## Ca2PH3O6 (P-62m): adjusting the strain along [0001] under uniaxial stress to obtain a set volume per atom

I wanted to know at which strain along [0001] under uniaxial stress the volume per atom of Ca2PH3O6 (P-62m) would come to 10.278 Å³, within 0.020 Å³. This was worked out with PBEsol calculations in VASP 6.6.1. Calculations could be done only for the settings 0, +1.2, +2.4 and +3.6 %, and no values between or beyond these were available.

A first run was made at 0 %. It gave 10.236 Å³. At this point the value was too low. From physics, stretching a crystal usually gives it more volume. Following this, +2.4 % was run next and gave 10.391 Å³. A straight line through the last two runs reached the target at about +0.7 %. The nearest available setting was +1.2 %, which gave 10.314 Å³. The search stopped with no setting inside the tolerance. Between the neighbouring settings 0 % and +1.2 % the result passed 10.278 Å³, but neither point was near enough. The closest was +1.2 %, which gave 10.314 Å³. Drawing a straight line between the two results gave roughly +0.6 % for the target.